Determination of the share of N replaced by P that gives KNaPbN2 (P-4m2) a specified volume per atom

The task is to determine the share of N replaced by P at which the volume per atom of KNaPbN2 (P-4m2) reaches 27.207 Å³, within 0.600 Å³. This is addressed by calculations with PBE in CP2K 2026.2. Calculations are available only at the following settings: 0, 25, 50 and 100 %.

The starting point is 0 %. The result there is 21.920 Å³. The first run, at the extreme setting, fell short of the target. The search is thus confined to one side, and the next run, at 25 %, gives 24.236 Å³. Drawing a straight line through the two most recent results gives an estimate of about 57 %. At 50 %, the nearest setting available, the value is 27.372 Å³. This meets the tolerance, and the search is complete after three runs.